Setting the biaxial strain in the (0001) plane for a given in-plane stress of CdSn3Se2S2 (R-3m)

This page records a search for the biaxial strain in the (0001) plane that gives CdSn3Se2S2 (R-3m) an in-plane stress of 0.87 GPa, within 0.09 GPa. All runs were made with LDA in VASP. The runs are restricted to -1, -0.5, +0.5 and +1 %.

At −1 %, a value of −0.87 GPa is found in the first run.
Because more stretching needs more tensile stress, a value that is too low indicates on which side the next setting should lie. The setting +0.5 % was taken and yielded 0.44 GPa.
The linear estimate from the last two runs is about +0.99 %. At +1 %, the closest setting available, 0.89 GPa is obtained.
Since the tolerance is satisfied, the search stops at this point, after three runs.

The runs described in this section are listed below in chronological order.

| strain (%) | in-plane stress (GPa) |
|---|---|
| −1 | −0.87 |
| 0.5 | 0.44 |
| 1 | 0.89 |